Search over strain along [001] under uniaxial stress for a target band gap of AlInP2 (P-4m2)

The question addressed is at which strain along [001] under uniaxial stress the band gap of AlInP2 (P-4m2) reaches 1.461 eV, within 0.006 eV. This is answered by PBEsol calculations in VASP 6.6.1. For this question, results can be obtained at 0, +1, +2 and +3 % only.

A first run was made at 0 %, giving 1.499 eV. The first run was made at an end of the available range, and the value obtained was too high. Only settings on one side therefore remain, and +1 % is used next. A value of 1.458 eV is obtained.

The result lies within the tolerance of the target, and no further runs are made. In total, two runs were required. Interpolation between the runs places the exact value of 1.461 eV at about +0.93 %.